The task is to find, among 10 crystals of space group P4/mmm that contain iridium, a crystal whose mean nearest-neighbour distance is 2.5611 Å within 0.0100 Å. Calculations with LDA in GPAW treat one candidate after another.

The candidates and their known mean atomic masses are as follows.

```
candidate  mean atomic mass (u)
HfIr                     185.36
Al4CoIr                   59.85
Al2RhIr                   87.27
IrRu                     146.64
Al2CoIr                   76.28
NbRhIr2                  145.06
MnIr                     123.58
Al3Cu2Ir                  66.71
CoIr                     125.58
Mn6NiIrN2                 60.86
```

For crystals of space group P4/mmm that contain iridium, previous calculations show a trend: the mean atomic mass and the mean nearest-neighbour distance mostly rise together. A higher mean atomic mass therefore suggests a larger mean nearest-neighbour distance.

For IrRu, calculated first, the result is 2.6620 Å. Since the value exceeds the target, MnIr follows, with a lower mean atomic mass of 123.58 u. It yields 2.5657 Å. With a value this close to the target of 2.5611 Å, this crystal is the answer, found after two runs.